Here's a search through 15 crystals that contain phosphorus for a density of 6.254 g/cm³ (tolerance 0.100 g/cm³). Each density is a PET-OMAD-S calculation in UPET, done one candidate at a time.

Here are the candidates with their known mean atomic mass:

```
candidate    structure  mean atomic mass (u)
Ca2As5P             Cm                    61
In6Sb3As2P        P31m                   103
ScAl2P3          P-6m2                    32
Ti3P2S3          P-62m                    38
Ga6Sb2As3P          Cm                    76
Al8In2Sb5P5         Cm                    60
Li2AgP        P6_3/mmc                    38
Cd6As3P           R-3m                    93
AlIn2SbP2         Imm2                    73
Al7InAs3P5          Cm                    43
Al7As3P4            Cm                    38
Cu3PSe4         Pmn2_1                    67
Sb2AsPO10           C2                    36
YZn3As2P         P-6m2                    67
Al6AsP2N3         P31m                    28
```

What helps here is that, in earlier results for crystals that contain phosphorus, a higher mean atomic mass has mostly come with a higher density. So the mean atomic mass can guide which one to check.

1. The first calculation is for Li2AgP. It gives 4.213 g/cm³.
2. Since the result is below the target, I picked a crystal with a higher mean atomic mass, Ga6Sb2As3P with 76 u, and got 6.221 g/cm³.

This crystal fits 6.254 g/cm³, which means the search is over after two runs.